The question was at which biaxial strain in the (100) plane the volume per atom of NbCoRuMo (Pmmm) would reach 13.91 Å³, within 0.01 Å³, and we answered it with PBEsol calculations in GPAW 26.7.0. Only the settings -1, -0.5, 0, +0.5 and +1 % are admissible for the calculations.

Our first try was at +0.5 %, which came out at 14.02 Å³.

Since stretching a crystal usually gives it more volume, and our value was too high, we went to -0.5 % next. It came out at 13.91 Å³. That fell inside the tolerance, and we were done after two runs.